## Screening sheets that contain chlorine for a target electron affinity

The target is an electron affinity of 4.5 eV, within 0.1 eV, among 15 sheets that contain chlorine. We evaluate the candidates singly with PBE+D3(BJ) in Quantum ESPRESSO. The following table collects the band gap of the candidates, taken from earlier calculations.

\begin{tabular}{lrr}
\hline
candidate & form & band gap (eV) \\
\hline
InAgCl4 & 2 layers & 1.908 \\
LiBiCl4 & single layer & 2.921 \\
In2NCl & 2 layers & 1.010 \\
CdCl2 & 3 layers & 3.693 \\
Mg2BrCl3 & single layer & 5.607 \\
Al2Cu2Bi2S3Cl8 & single layer & 1.354 \\
Cd2HgCl6 & 2 layers & 2.701 \\
CdBiClO2 & 2 layers & 3.031 \\
Mg2ZnCl6 & 2 layers & 4.742 \\
Cd3HgBr3Cl5 & single layer & 2.661 \\
AlCl3 & single layer & 5.543 \\
Zn2PCl & single layer & 0.184 \\
AlClO & 2 layers & 5.780 \\
LiGaCl4 & 3 layers & 3.252 \\
InClO & 2 layers & 2.550 \\
\hline
\end{tabular}

The choice follows a trend in earlier results for sheets that contain chlorine: a larger band gap usually comes with a smaller electron affinity.

We begin with CdBiClO2, which gives 4.0 eV. Too low. The next candidate, InAgCl4, has a smaller band gap (1.908 eV) and yields 4.7 eV. From a linear estimate, the target lies at a band gap of about 2.229 eV. Among the candidates left, InClO is closest with 2.550 eV, giving 5.1 eV. Against expectation from the band gap, the value for InClO lies further from the target. We carry on with the search. Since the value lies above the target, we choose a larger band gap and calculate LiBiCl4 (2.921 eV), which gives 4.5 eV. It is the crystal the search is after, so no further candidate is checked.